### Solving for the biaxial strain in the (001) plane at which Ga2InAs3 (I-4m2) reaches a target mean nearest-neighbour distance

The target is a mean nearest-neighbour distance of 2.5141 Å for Ga2InAs3 (I-4m2), within 0.0020 Å. The setting to vary is the biaxial strain in the (001) plane. Each run uses PET-OMAD-S in UPET 0.3.1. We can run the calculation at -1.2, 0, +1.2 and +2.4 %, and at no other setting.

First run: at +1.2 %, the value is 2.5024 Å. The value so far is too low. We know that stretching a crystal usually moves its atoms apart. The next setting is therefore +2.4 %. It gives 2.5129 Å. This is within the tolerance. The search ends.